The target is a median optical transition energy of 3.856 eV for MgSiAs2 (I-42d), with a tolerance of 0.005 eV. The biaxial strain in the (100) plane is varied, and each setting is calculated with PBEsol in VASP. Only the values -4.5, -3, -1.5 and 0 % can be sampled in the calculations.

The starting point is -1.5 %. It gives 3.902 eV. Too high so far. To find the direction, a second run is made at -3 %, giving 3.937 eV. A linear estimate from the last two runs puts the target near +0.5 %. The closest setting is 0 %. It gives 3.859 eV. This meets the target of 3.856 eV within the tolerance. The search ends.

All runs described above are listed below in the order they were made.

```
strain (%)	median optical transition energy (eV)
-1.5	3.902
-3	3.937
0	3.859
```